Mean nearest-neighbour distance of GaAs (zinc blende) as a function of thickness of a film with (110) faces

The search described here concerns the thickness of a film with (110) faces at which the mean nearest-neighbour distance of GaAs (zinc blende) attains 2.4683 Å, allowing a deviation of 0.0010 Å. It relies on calculations with PBE, run in the unnamed plane-wave code. Calculations can be performed only at the following settings: 4.1, 8.1, 12.2 and 16.3 Å.

At 4.1 Å, the first run produces a value of 2.4250 Å. Because the initial run employed an extreme setting and its result fell short of the target, the search can continue in one direction only. The setting 8.1 Å is taken next and yields 2.4677 Å. The value falls within the accepted tolerance, which brings the search to an end after two runs.